### Tuning the minimum direct gap of ZrSi2GeO8 (C2/m) by biaxial strain in the (001) plane

The task is to locate the biaxial strain in the (001) plane at which ZrSi2GeO8 (C2/m) reaches a minimum direct gap of 3.56 eV, with a tolerance of 0.01 eV. Calculations were done with r2SCAN in VASP 6.6.1. Runs are available only at 0, +0.8, +1.6 and +2.4 %.

At 0 %, the starting point, the result is 3.61 eV. Run one was made at the end of the range and returned too high a value. That leaves settings on one side only. +0.8 % comes next and gives 3.56 eV. The result meets the target (3.56 eV) within tolerance. Search complete.